## Finding the thickness of a film with (110) faces at which AlAs (zinc blende) reaches a target band gap

For AlAs (zinc blende), which thickness of a film with (110) faces brings the band gap to 2.681 eV, within 0.050 eV? We calculate it with HSE06@PBE, using GPAW 26.7.0. The crystal structures were relaxed beforehand with r2SCAN, a different method from the one used here. Any run has to use one of 4, 8, 12.1 and 16.1 Å. Settings in between are not available.

Run one, at 16.1 Å: 1.684 eV. The first run used a setting at the end of the range. Its result was too low. Only settings on one side remain. The next run uses 8 Å. It gives 1.856 eV.

We moved toward the target but not far enough. The next run, at 4 Å, gives 2.707 eV. That is within the tolerance, so the search stops here.